### Identifying a crystal with a prescribed formation energy among crystals of three elements

We searched among 11 crystals of three elements for one with a formation energy of -0.52 eV/atom, within 0.06 eV/atom, calculating the formation energy with r2SCAN in VASP 6.6.1 for one candidate at a time.

The table below lists the mean nearest-neighbour distance of each candidate, as known from earlier calculations.

```
candidate  structure  mean nearest-neighbour distance (Å)
NaSbO2          C2/c                                2.058
Co4Si3Ge        P2_1                                2.274
AlPO4         P3_121                                1.560
HfAu2Sn      Heusler                                2.945
BaCuO2          Cmmm                                2.152
Cs2PtCl6       Fm-3m                                2.632
In5As2P3         R3m                                2.578
NaCu4S3       P4/mmm                                2.422
CsHgSe          Cmcm                                3.131
Ag2AuGe        F-43m                                2.840
HfNb5N6        P-6m2                                2.228
```

Among crystals of three elements, earlier results indicate that a larger mean nearest-neighbour distance is mostly accompanied by a higher formation energy. This relation was used to select the next candidate.

1. We began with AlPO4, for which the calculation yields -2.93 eV/atom.
2. This is below the target, so we turned to a crystal with a larger mean nearest-neighbour distance, namely Ag2AuGe (2.840 Å), which gives 0.10 eV/atom.
3. Going by a linear estimate through the last two results, the target lies at a mean nearest-neighbour distance near 2.578 Å. Among the remaining crystals, In5As2P3 is closest with 2.578 Å, and it gives -0.37 eV/atom.
4. A straight line through the last two results puts the target at a mean nearest-neighbour distance of about 2.494 Å. Of the candidates left, NaCu4S3 comes nearest, with 2.422 Å. It gives -0.47 eV/atom.

The crystal thus meets the target of -0.52 eV/atom within the tolerance and is the one the search was aimed at.